At what pressure does AlIn7As6P2 (Pm) attain a minimum direct gap of 0.63 eV, to within 0.03 eV? Calculations with r2SCAN+D4 in VASP are used to answer this. Prior to these calculations, all structures were relaxed with PBE. Within this study, a crystal can be evaluated at 0, 2, 4 and 6 GPa only.

Starting at 0 GPa, one obtains 0.33 eV. The first run used the extreme setting, and the value it gave is too low. Only settings on one side of the range remain, so 2 GPa is tried next. It gives 0.55 eV. The previous step went the right way without going far enough. A run at 4 GPa, beyond it, yields 0.72 eV. The adjacent settings 2 GPa and 4 GPa enclose the target of 0.63 eV between their results, and no further setting lies between them. Neither result is within the tolerance. The closest result is that of 2 GPa, 0.55 eV, and a straight line between the two reaches the target near 2.9 GPa.